### On the choice of pressure that gives CdPb4Te5 (C2/m) a desired volume per atom

Calculations with PET-OMat-S in UPET are used to determine the pressure at which CdPb4Te5 (C2/m) attains a volume per atom of 30.14 Å³, to within 0.20 Å³. At our disposal are runs at the settings 0, 1.5, 3, 4.5 and 6 GPa and at no others, and it is within this set that the answer has to be found.

At 0 GPa, the starting point, the result is 34.08 Å³. It is known that pressure lowers the volume per atom. With the current value too high, this fixes the side on which the search must continue, and the run with 3 GPa returned 31.88 Å³. Taking the last two results as lying on a straight line gives an estimate of about 5.4 GPa for the target. The closest setting available is 6 GPa, where the calculation gives 30.26 Å³. That is close enough to 30.14 Å³, so no further run is needed.